You want to know what pressure brings the band gap of InP (zinc blende) to 0.627 eV, give or take 0.030 eV. I find out with PBE in VASP. Keep in mind that the setup allows 0, 2, 4 and 8 GPa and nothing else.

The first result, at 0 GPa, is 0.444 eV.

A value below the target came from the very first run, which used an extreme setting. Only the settings on the opposite side are left, and 2 GPa is tried next, giving 0.614 eV.

That result is close enough to 0.627 eV, and the search ends after two runs.